Using PBEsol in VASP, we look for the biaxial strain in the (010) plane that brings the strain normal to the plane of MnFe3 (Pmm2) to 0.8 %, with a tolerance of 0.1 %. The available settings are limited to -1.6, -0.8, +0.8 and +1.6 %.

At -0.8 %, the first calculation yields 0.4 %. Our current value is too low, and a crystal that is stretched in a plane usually gets thinner across it. The search therefore moves to -1.6 %, which gives 0.8 %. The result falls within the tolerance, so the search is finished after two runs.